Finding the biaxial strain in the (010) plane that gives PdPtSi2 (Pmc2_1) a target density

For PdPtSi2 (Pmc2_1), the goal is a density of 9.621 g/cm³ within 0.010 g/cm³, and SevenNet-0 calculations in SevenNet are used to find the biaxial strain in the (010) plane that achieves it. Because the runs could be performed only at 0, +1.2, +2.4 and +3.6 %, the search for the wanted value is restricted to these settings.

At +2.4 %, the initial run gives 9.540 g/cm³.

The value so far was too low. Because stretching a crystal usually lowers its density, the next run used 0 %, which gave 9.714 g/cm³.

A linear estimate from the last two runs points to about +1.3 %, so we run at +1.2 %, the closest available setting, and obtain 9.626 g/cm³.

The result falls within the tolerance, which ends the search after three runs.